Among 13 films that contain carbon, one with a work function of 3.74 eV, within 0.05 eV, is sought. Calculations use PBEsol in VASP, one candidate per run.

For each candidate, mean nearest-neighbour distance is already available from earlier calculations:

| candidate | crystal structure | film | mean nearest-neighbour distance (Å) |
|---|---|---|---|
| WMoC(11-20) | P3m1 | 7.6 Å | 2.06 |
| Ta2NbC3(100) | C2/m | 20.0 Å | 2.18 |
| ZrNbC2(11-20) | R-3m | 9.6 Å | 2.17 |
| HfTi2CN2(10-10) | P-3m1 | 8.0 Å | 2.02 |
| Si4GeC(010) | Imm2 | 7.3 Å | 2.14 |
| Si3GeC2(100) | I-4m2 | 4.9 Å | 1.95 |
| ZrHfC2(100) | P4/nmm | 9.8 Å | 2.22 |
| IrCS4(010) | P2_1/c | 5.7 Å | 1.86 |
| Zr4CN(010) | Cmmm | 11.5 Å | 2.25 |
| Ta2C(10-10) | CdI2 type | 10.7 Å | 2.15 |
| VC(001) | rock salt | 14.4 Å | 2.01 |
| Ti2VC3(001) | Immm | 4.5 Å | 2.07 |
| VW2CN2(010) | Amm2 | 7.1 Å | 2.07 |

The choice of candidate follows a trend seen in earlier results for films that contain carbon. There, a larger mean nearest-neighbour distance mostly comes with a smaller work function. Starting with Si4GeC(010), the calculated work function is 4.81 eV. Since the value exceeds the target, Zr4CN(010) is chosen next for its larger mean nearest-neighbour distance of 2.25 Å. Result: 3.23 eV. A straight line through the last two results places the target at a mean nearest-neighbour distance of about 2.21 Å. Of the remaining candidates, ZrHfC2(100) is nearest, at 2.22 Å, and gives 3.46 eV. By a linear estimate from the last two results, the target lies at a mean nearest-neighbour distance near 2.18 Å. Ta2NbC3(100), at 2.18 Å, is the closest remaining candidate and gives 3.72 eV. This crystal is the one sought. The search is complete.